### Adjusting biaxial strain in the (0001) plane to reach a chosen in-plane stress in Ti2AlNi2Sb (R3m)

This search looks for the biaxial strain in the (0001) plane at which Ti2AlNi2Sb (R3m) reaches an in-plane stress of −1.95 GPa, within 0.40 GPa. I ran the calculations with PET-OMat-S in UPET. I can only run calculations at the following settings: -1.6, -0.8, +0.8 and +1.6 %.

At +1.6 %, the first result was 3.60 GPa. The value so far is too high. Since more stretching needs more tensile stress, I moved to −0.8 %, which gave −1.94 GPa. The result lies within the tolerance of the target, so no further runs are needed.